We look among 11 crystals of three elements for a band gap of 1.536 eV, within 0.200 eV. The band gap is computed for a single candidate at a time, using G0W0@PBE in VASP. The atom positions and cell shapes come from an earlier relaxation with PBEsol.

We already know the mean atomic mass of all candidates. Here it is.

```
candidate              mean atomic mass (u)
InHF2 (P4/mmm)                        38.46
SrHfS3 (P4mm)                         72.46
MgZnO2 (P-4m2)                        30.42
KNO2 (Imm2)                           21.28
SrCa3Se4 (Pm-3m)                      65.47
CaZn2P2 (P-3m1)                       46.56
AlGa3S6 (R3)                          42.85
Li3BrCl2 (I4/mmm)                     28.60
SrTiO3 (Amm2)                         36.70
ZrCoBi (half-Heusler)                119.71
AlBAs2 (R3m)                          46.91
```

Earlier results for crystals of three elements show a pattern. Those with a higher mean atomic mass mostly have a smaller band gap. This guides the choice of the next candidate. The search begins with InHF2. The calculation gives 3.473 eV. To bring the value down, we need a higher mean atomic mass. SrCa3Se4 has 65.47 u and gives 3.491 eV. This goes the wrong way. SrCa3Se4 did not follow the trend, which shows that the mean atomic mass alone does not decide. We continue. To bring the value down, we need a higher mean atomic mass. SrHfS3 has 72.46 u and gives 1.506 eV. That matches the target of 1.536 eV. The search ends here, after three runs.